The question here is at which share of Si replaced by C the lattice parameter a of SiO2 (P4_12_12) reaches 4.419 Å, within 0.050 Å, and calculations with r2SCAN in the unnamed code are used to answer it. At our disposal are runs at the settings 0, 25, 50, 75 and 100 % and at no others, and it is within this set that the answer has to be found.

At 100 %, the starting point, the result is 4.021 Å. Since the first run used a boundary setting and fell short of the target, there was no choice about the direction in which to proceed. The following run, with 75 %, gave 4.188 Å. On a linear estimate based on the last two runs the target lies at roughly 40 %. Of the settings available, 50 % comes closest, and there the result is 4.416 Å. This meets the target 4.419 Å within the tolerance, which concludes the search after three runs.